We need the pressure that brings the Fermi velocity of AlNiCu2 (F-43m) to 8.14 ×10⁵ m/s, within 0.01 ×10⁵ m/s. Runs are made with PBE in FLEUR. All geometries come from a prior relaxation with PBEsol. Runs are possible at 0, 1.5, 3 and 6 GPa only.

At 0 GPa, the first calculation gives 8.10 ×10⁵ m/s.

The first run used a setting at the end of the range. Its result was too low. Only settings on one side remain. The next run uses 1.5 GPa. It gives 8.14 ×10⁵ m/s.

This falls within the tolerance, and the search is done.